This section describes a search among 11 crystals that contain silicon for a shear modulus of 25.34 GPa (tolerance 2.00 GPa). Candidates were calculated sequentially with SevenNet-0 in SevenNet. For reference, the values of volume per atom obtained in earlier calculations are summarised below for all candidates.

| candidate | structure | volume per atom (Å³) |
|---|---|---|
| SnSiO4 | Pc | 18.5 |
| Ni2SiGe | P2_1/m | 12.9 |
| Si5Ge6Sn | Pmm2 | 22.9 |
| Si9Ge | R3m | 20.7 |
| ZrTa5Si3C3 | Cm | 14.4 |
| Co3IrSi3Ge | Pm | 12.7 |
| NbMoSiC | P-6m2 | 13.6 |
| ZnSiO3 | Pnma | 8.6 |
| TaWMoSi6 | Cm | 14.0 |
| Ti3Co3Si2Ge | P-62m | 13.3 |
| ZrCoNiSi2 | I-4m2 | 13.7 |

Earlier results for crystals that contain silicon show that those with a larger volume per atom mostly have a lower shear modulus, and this trend was used to guide the choice of candidates. For Ti3Co3Si2Ge, taken first, the result is 53.85 GPa. Being above the target, this result points to a larger volume per atom. Si9Ge, with 20.7 Å³, was therefore calculated next and gives 45.74 GPa. The value lies above the target. The next candidate, Si5Ge6Sn, has a larger volume per atom of 22.9 Å³ and yields 25.43 GPa. Its value matches the target of 25.34 GPa within the tolerance, so this is the crystal being looked for.